## The biaxial strain in the (11-20) plane that gives Cu (hcp) a chosen density

At what biaxial strain in the (11-20) plane does the density of Cu (hcp) come to 9.09 g/cm³, within a tolerance of 0.02 g/cm³? Calculations with PET-OMat-S in UPET are used to find out. For this question the available runs cover -2.4, -1.2, 0, +1.2 and +2.4 % only.

The search begins at 0 %, where the result is 8.94 g/cm³.
So far the result is too low. It is known that stretching a crystal usually lowers its density, so −1.2 % is the natural next step, and it gives 9.03 g/cm³.
A linear estimate from the last two results puts the target near −2.0 %, so the next run is at −2.4 %, the closest setting available, and gives 9.08 g/cm³.
The value is close enough to the target of 9.09 g/cm³, which ends the search after three runs.